Among 8 crystals of space group P4/mmm, a crystal is sought whose heat capacity at 300 K is 23.86 J/(K·mol of atoms), to within 0.07 J/(K·mol of atoms). For this purpose the heat capacity at 300 K is calculated candidate by candidate with PET-OMAD-S using UPET. For each candidate, the volume per atom has already been calculated. The values are given below.

```
candidate  volume per atom (Å³)
RhIr                     13.767
Ag2BrCl                  21.562
ScAlIn2                  20.277
AlPt5P                   14.747
La2PSe                   27.131
Ba2TeS                   37.251
Ti2CuRu                  14.081
TaCo2Ir                  12.677
```

The selection makes use of the observation, from earlier results for crystals of space group P4/mmm, that a larger volume per atom is mostly accompanied by a higher heat capacity at 300 K.

The search begins with ScAlIn2, and its heat capacity at 300 K is found to be 24.43 J/(K·mol of atoms).

The value is too high. The next candidate is therefore AlPt5P, whose volume per atom is smaller, at 14.747 Å³, and for which 24.04 J/(K·mol of atoms) is obtained.

To lower the result, a crystal with a smaller volume per atom is required, and TaCo2Ir, with 12.677 Å³, is selected. It gives 23.54 J/(K·mol of atoms).

A straight line through the last two results places the target at a volume per atom of about 14.002 Å³. Of the candidates left, Ti2CuRu comes nearest, with 14.081 Å³, and it gives 23.81 J/(K·mol of atoms).

Since this value lies within the tolerance, the crystal is identified as the one that was sought, four runs having been made in all.